### Finding a target elastic constant C12 among crystals with the zinc-blende structure

Which of 17 crystals with the zinc-blende structure has an elastic constant C12 of 98 GPa, within 6 GPa? I calculated the elastic constant C12 with PET-OMAD-S in UPET 0.3.1, one candidate at a time. The table below lists the mean nearest-neighbour distance of each candidate, taken from earlier calculations.

| candidate | mean nearest-neighbour distance (Å) |
|---|---|
| TaC | 2.075 |
| GeSn | 2.646 |
| CdSe | 2.634 |
| MgSe | 2.571 |
| GaN | 1.948 |
| HgTe | 2.824 |
| AlN | 1.896 |
| WC | 2.020 |
| BN | 1.561 |
| HfC | 2.165 |
| GeC | 1.976 |
| TaGe | 2.501 |
| MgTe | 2.787 |
| NbC | 2.080 |
| ZrC | 2.185 |
| ScN | 2.095 |
| InSb | 2.822 |

I relied on a trend seen in earlier results for crystals with the zinc-blende structure: where the mean nearest-neighbour distance is larger, the elastic constant C12 mostly falls.

1. The first candidate is GeSn, and its elastic constant C12 comes out as 38 GPa.
2. The result lies below the target, so the next candidate was ZrC, with a smaller mean nearest-neighbour distance of 2.185 Å. Its result is 130 GPa.
3. The result lies above the target, so the next candidate was TaGe, with a larger mean nearest-neighbour distance of 2.501 Å. Its result is 94 GPa.

This crystal meets the target of 98 GPa, and I ended the search here.